The task is to find, among 12 crystals that contain vanadium, one with a maximum zone-centre phonon frequency without LO shift of 800 cm⁻¹, within 20 cm⁻¹. Candidates are calculated one by one with HSE06 in the unnamed code. Each candidate's mean atomic mass is already available. The table shows it:

| candidate | structure | mean atomic mass (u) |
|---|---|---|
| VCo2Si2 | I4/mmm | 45.0 |
| VMo3 | Fm-3m | 84.7 |
| VMo7 | P4/mmm | 90.3 |
| VB | Cmcm | 30.9 |
| KBaV2O6 | Fm-3m | 37.4 |
| LuVO4 | I4_1/amd | 48.3 |
| Ti2VC3 | P-3m1 | 30.5 |
| ScVN2 | R-3m | 31.0 |
| V2GaC | R-3m | 45.9 |
| V2FeW | Heusler | 85.4 |
| Nb2V | I4/mmm | 78.9 |
| VO2 | P4_2/mnm | 27.6 |

Earlier results for crystals that contain vanadium show that a higher mean atomic mass mostly goes with a lower maximum zone-centre phonon frequency without LO shift. This guides the choice among these candidates.

VMo7 is calculated first and gives 295 cm⁻¹. Since the result is too low, the next choice is VCo2Si2, with a lower mean atomic mass of 45.0 u. The calculation gives 587 cm⁻¹. Too low. Next comes VO2, whose mean atomic mass is lower at 27.6 u. Its result is 817 cm⁻¹. This crystal meets the target. No further candidates are needed.